Calculations with PET-OMAD-S in UPET are used to find which of 10 hafnium-doped crystals that contain oxygen has a change in volume per atom of 2.549 %. Candidates are taken one by one, and a deviation of up to 0.200 % is accepted. Known values of the distance to the site's neighbours, from earlier calculations, are listed for each candidate below.

| candidate | crystal structure | defect | mean distance to neighbours (Å) |
|---|---|---|---|
| LaAlO3 | R-3c | Hf-doped, cell of 40 atoms | 2.583 |
| BaZrO3 | cubic perovskite | Hf-doped, cell of 40 atoms | 2.079 |
| Ti2O3 | R-3c | Hf-doped, cell of 40 atoms | 2.079 |
| SiO2 | P4_2/mnm | Hf-doped, cell of 24 atoms | 1.997 |
| Si3GeO8 | P2/m | Hf-doped, cell of 48 atoms | 2.004 |
| TiO2 | P4_2/mnm | Hf-doped, cell of 24 atoms | 2.051 |
| GeO2 | P4_2/mnm | Hf-doped, cell of 24 atoms | 2.029 |
| BiVO4 | I4_1/a | Hf-doped, cell of 24 atoms | 1.977 |
| PbTiO3 | P4mm | Hf-doped, cell of 30 atoms | 2.034 |
| Zr5Ga3O | P6_3/mcm | Hf-doped, cell of 36 atoms | 2.279 |

For hafnium-doped crystals that contain oxygen, earlier results show that the change in volume per atom is mostly smaller where the distance to the site's neighbours is larger. This helps in choosing which candidate to try.

1. The first candidate is Hf-doped GeO2. Its change in volume per atom comes out as 4.281 %.
2. The result is above the target. A crystal with a larger distance to the site's neighbours is next, Hf-doped Ti2O3 at 2.079 Å, and it gives 1.429 %.
3. Joining the last two results by a straight line suggests a distance to the site's neighbours of about 2.059 Å. Hf-doped TiO2, at 2.051 Å, is the nearest remaining candidate and gives 2.465 %.

This is the crystal the search was aiming for.